Finding the strain along [110] under uniaxial stress at which CeO2 (fluorite) reaches the wanted uniaxial stress

At which strain along [110] under uniaxial stress does the uniaxial stress of CeO2 (fluorite) come to 2.66 GPa, within 0.30 GPa? We answer this with PET-OMat-S calculations in UPET 0.3.1. At present, runs can be done only at -2, -1, +1 and +2 %.

Starting at +1 % gives 1.49 GPa. So far the result is too low, and more stretching needs more tensile stress. The search therefore moves to +2 %, giving 2.85 GPa. The target, 2.66 GPa, is met within tolerance. Search complete.